We searched 14 crystals of two elements for one with a maximum zone-centre phonon frequency without LO shift of 689.6 cm⁻¹, within 20.0 cm⁻¹, computing the maximum zone-centre phonon frequency without LO shift of each candidate in turn with vdW-DF-cx in SIESTA. The table below lists the mean nearest-neighbour distance of each candidate, as known from earlier calculations.

```
candidate,structure,mean nearest-neighbour distance (Å)
AgF,CsCl type,2.5618
Mg2Ge,antifluorite,2.7847
TiSn,P6_3/mmc,2.7242
TiO2,P4_2/nmc,1.8982
RbH,rock salt,2.9998
TaSn,P6_3/mmc,2.7405
K2S,antifluorite,3.2043
AgPt,P4/nmm,2.7794
HfO2,P4_2/nmc,2.0659
TlBi2,P6/mmm,3.3300
VS2,CdI2 type,2.3496
TaMo,CsCl type,2.7750
GaSb,wurtzite,2.6764
ZrSe2,fluorite,2.8461
```

Earlier results for crystals of two elements show that those with a larger mean nearest-neighbour distance mostly have a lower maximum zone-centre phonon frequency without LO shift, which guides the choice among these candidates.

Starting with RbH, we obtain 430.1 cm⁻¹. As this falls short of the target, we moved to VS2, a crystal with a smaller mean nearest-neighbour distance (2.3496 Å), which gives 437.8 cm⁻¹. The value is below the target, and the next candidate therefore has a smaller mean nearest-neighbour distance. For TiO2, with 1.8982 Å, the result is 679.2 cm⁻¹. That is close enough to the target, 689.6 cm⁻¹, and the search ends with this crystal after three runs.